Finding a crystal with a given formation energy among crystals that contain aluminium

It was to be found which of 12 crystals that contain aluminium reaches a formation energy of −2.33 eV/atom, within 0.06 eV/atom. For this, the candidates were calculated one at a time with LDA, using CP2K. From earlier calculations, the following values of volume per atom are available for the candidates:

```json
[
  {"candidate": "Al2TlP3", "structure": "I-4m2", "volume per atom (Å³)": 21.9},
  {"candidate": "Al3S2", "structure": "R32", "volume per atom (Å³)": 23.4},
  {"candidate": "TiAl3", "structure": "Pmm2", "volume per atom (Å³)": 15.3},
  {"candidate": "ScAl3N4", "structure": "P-43m", "volume per atom (Å³)": 11.1},
  {"candidate": "AlGaIn2AsP3", "structure": "Amm2", "volume per atom (Å³)": 22.8},
  {"candidate": "Al2SiPbO6", "structure": "P-3m1", "volume per atom (Å³)": 10.9},
  {"candidate": "Al4CoNi3Si4", "structure": "P2_1/m", "volume per atom (Å³)": 13.3},
  {"candidate": "AlInBiAs", "structure": "R3m", "volume per atom (Å³)": 29.1},
  {"candidate": "La3Al", "structure": "Cu3Au type", "volume per atom (Å³)": 29.3},
  {"candidate": "Al3GaSe6", "structure": "Cm", "volume per atom (Å³)": 21.4},
  {"candidate": "Al2GaInP4", "structure": "I-42m", "volume per atom (Å³)": 21.0},
  {"candidate": "Al2CdS4", "structure": "spinel", "volume per atom (Å³)": 18.9}
]
```

In the search, use was made of earlier results for crystals that contain aluminium, which show that a higher formation energy is mostly found together with a larger volume per atom.

First, ScAl3N4 was calculated, with a result of −1.74 eV/atom. To bring the result down, Al2SiPbO6 was taken next, as its volume per atom of 10.9 Å³ is smaller. It gave −2.33 eV/atom. With this value the target of −2.33 eV/atom is reached within the tolerance, and this crystal was taken as the answer after two runs.